**A target formation energy among crystals that contain platinum**

Which of 10 crystals that contain platinum has a formation energy of −0.32 eV/atom, within 0.03 eV/atom? Calculations with SevenNet-0 in SevenNet 0.13.0, one candidate at a time, can find out. Previous calculations supply the volume per atom for all of the candidates, collected here.

```
candidate              volume per atom (Å³)
Ni2AuPtSi4 (Pm)                       14.26
Ni2Pt3Ru (C2/m)                       13.82
TiAu4Pt4 (Cm)                         16.52
Fe5CoNiPt (P4/mmm)                    12.13
ZnPt3S6 (Cmmm)                        18.73
NiPtIrRu (Pmmm)                       13.81
ScPtSb (half-Heusler)                 21.67
Mn2Ni9Pt (Cmmm)                       11.50
YTaPt2 (Amm2)                         19.29
Ni4Pt4Si7Ge (Pm)                      14.04
```

Previous results offer a hint for crystals that contain platinum: where the volume per atom is larger, the formation energy is mostly lower. The first candidate is Mn2Ni9Pt, and its formation energy comes out as −0.07 eV/atom. Above the target, then. Next in line is Ni2Pt3Ru, chosen for its larger volume per atom of 13.82 Å³, and it gives 0.01 eV/atom. Against expectation, Ni2Pt3Ru lands further from the target. Clearly volume per atom alone does not decide the outcome, and the search continues. Since the value is above the target, TiAu4Pt4 follows, its volume per atom of 16.52 Å³ being larger. It returns −0.29 eV/atom. That matches the target of −0.32 eV/atom, so this crystal is the one sought.